**Selecting a crystal with a target formation energy from crystals of space group P3m1**

Among 14 crystals of space group P3m1, the search is for a crystal with a formation energy of 0.5551 eV/atom, within 0.0900 eV/atom, and the candidates are taken one by one and calculated with PBEsol using VASP. For all candidates the mean atomic mass is known in advance, as the following table shows.

```
candidate   mean atomic mass (u)
Ga3In2AsN6                 49.81
HfTaSnC                   122.54
ScAlO3                     23.99
Co7Pd2Sn3                  81.79
In3TlAs4                  106.07
HgSiCS                     68.19
In3P2N                     70.07
NbRuMo                     96.64
Mg2CdO3                    34.84
AlGa2BP4                   37.64
TiNbWN3                    61.11
Mg3CdSeS3                  45.06
ZrHfNbN3                   67.44
SrGaGeH                    57.75
```

The choice of candidates is guided by earlier results for crystals of space group P3m1, in which the formation energy is mostly higher where the mean atomic mass is higher.

The search begins with Co7Pd2Sn3, whose formation energy comes out as 0.0046 eV/atom. Because the value is below the target, NbRuMo is tried next, since its mean atomic mass of 96.64 u is higher. It returns 0.0506 eV/atom. Since this is too low, a crystal with a higher mean atomic mass is taken next: In3TlAs4, with a mean atomic mass of 106.07 u, which gives -0.0961 eV/atom. This result for In3TlAs4 departs from the expected trend and moves away from the target, a sign that other factors besides the mean atomic mass play a part. The search is therefore continued. Because the value is below the target, HfTaSnC is tried next, since its mean atomic mass of 122.54 u is higher. It returns 0.5529 eV/atom. The search therefore ends with this crystal, which matches the target of 0.5551 eV/atom after four runs.